## Finding a target band gap among crystals that contain oxygen

Which of these 11 crystals that contain oxygen has a band gap of 5.512 eV, within 0.200 eV? Each candidate is calculated in turn, with PBE+D3(BJ) in CP2K. The geometries come from an earlier relaxation with PBE. Known beforehand: the mean atomic mass of every candidate.

<table>
<tr><th>candidate</th><th>mean atomic mass (u)</th></tr>
<tr><td>Lu4AlGa3O12 (R3)</td><td>56.40</td></tr>
<tr><td>ZnCdO2 (Pm)</td><td>52.45</td></tr>
<tr><td>BaMgC2O6 (R-3m)</td><td>28.17</td></tr>
<tr><td>Ga2Cd3SnO8 (Cm)</td><td>51.67</td></tr>
<tr><td>Te3SeO12 (P-1)</td><td>40.86</td></tr>
<tr><td>SiO2 (P6_222)</td><td>20.03</td></tr>
<tr><td>Al2O3 (C2/m)</td><td>20.39</td></tr>
<tr><td>BaSnO3 (cubic perovskite)</td><td>60.81</td></tr>
<tr><td>Mg3Zn2O5 (Immm)</td><td>28.37</td></tr>
<tr><td>Li5In3O4 (C2/m)</td><td>36.93</td></tr>
<tr><td>GaInCdO4 (R3m)</td><td>51.56</td></tr>
</table>

In crystals that contain oxygen, the band gap is mostly smaller where the mean atomic mass is higher. Earlier results show this, and we use it to choose. The search begins with GaInCdO4, whose band gap is 0.555 eV. The value falls short. The choice moves to a lower mean atomic mass: SiO2, at 20.03 u. It gives 5.491 eV. That is close enough to 5.512 eV. This crystal is the answer.